The search is for one of 12 cadmium vacancies in crystals that contain tellurium with a defect formation energy of 1.949 eV, give or take 0.050 eV. Each candidate is calculated in turn with PET-OMat-S in UPET.

The maximum shift of a host atom of every candidate is known from previous calculations. Here they are:

| candidate | crystal structure | defect | max. shift of a host atom (Å) |
|---|---|---|---|
| Zn2Cd3TeS4 | I-4m2 | Cd vacancy (next to 4 S), cell of 29 atoms | 0.154 |
| ZnCd5Te5S | P3m1 | Cd vacancy (site 3 of 5), cell of 35 atoms | 0.255 |
| Cd4Te2SeS | R3m | Cd vacancy (next to 1 S and 3 Se), cell of 31 atoms | 0.182 |
| HgCdTe2 | P3m1 | Cd vacancy, cell of 35 atoms | 0.276 |
| TiCdNiTe4 | – | Cd vacancy, sheet, cell of 27 atoms | 0.471 |
| MgCd3HgTe5 | Imm2 | Cd vacancy (site 2 of 3), cell of 29 atoms | 0.203 |
| Mg2ZnCd2Te5 | Cm | Cd vacancy (site 1 of 2), cell of 29 atoms | 0.242 |
| Cd8TeSe7 | Cm | Cd vacancy (site 3 of 8), cell of 31 atoms | 0.422 |
| ZnCdTeSe | P3m1 | Cd vacancy, cell of 35 atoms | 0.201 |
| Zn2Cd3TeSe4 | Imm2 | Cd vacancy (next to 2 Se and 2 Te), cell of 29 atoms | 0.923 |
| MgZnCd2TeS3 | Pm | Cd vacancy (next to 3 S and 1 Te), cell of 31 atoms | 0.243 |
| CdHgTeS | P3m1 | Cd vacancy, +0.8% biaxial strain in the (0001) plane, cell of 35 atoms | 0.409 |

Previous results give us a rule of thumb for cadmium vacancies in crystals that contain tellurium. When their maximum shift of a host atom is larger, their defect formation energy is mostly lower, and this guides the choice.

1. The first candidate is the Cd vacancy in MgCd3HgTe5, with a defect formation energy of 2.491 eV.
2. The value lies above the target. A crystal with a larger maximum shift of a host atom should help, so the Cd vacancy in CdHgTeS (0.409 Å) is next, giving 1.887 eV.
3. That falls short of the target, which points to a smaller maximum shift of a host atom. The choice is the Cd vacancy in ZnCd5Te5S, with a maximum shift of a host atom of 0.255 Å, and it comes out at 2.316 eV.
4. That is too high, so the next pick has a larger maximum shift of a host atom: the Cd vacancy in HgCdTe2, at 0.276 Å. It gives 1.978 eV.

That settles it: this crystal is the one we were after.